Finding the biaxial strain in the (100) plane that sets the strain normal to the plane of BiVO4 (I4_1/amd)

Which biaxial strain in the (100) plane brings the strain normal to the plane of BiVO4 (I4_1/amd) to −0.945 % within 0.100 %? Runs with MACE-MPA-0 in MACE answer this. We can only run the calculations at -1.6, -0.8, +0.8 and +1.6 %.

At +0.8 %, the first run gives −0.476 %. The current value is too high, and a crystal that is stretched in a plane usually gets thinner across it. We therefore try +1.6 % and get −0.935 %. This is within the tolerance, so the search ends.